# Determination of the strain along [010] under uniaxial stress at which Ta2NbCr3C6 (Pmmm) attains a specified density

This entry documents a search for the strain along [010] under uniaxial stress at which Ta2NbCr3C6 (Pmmm) attains a density of 9.12 g/cm³ (tolerance 0.01 g/cm³), using PET-OMat-S in UPET. The search is restricted to the computed settings, namely -0.75, 0, +0.75 and +1.5 %.

The search begins at 0 %, where the result is 9.17 g/cm³.

As stretching a crystal usually lowers its density, and the value obtained so far was too high, the search continued with +0.75 %. The result was 9.12 g/cm³.

The search therefore ends, having required two runs in total.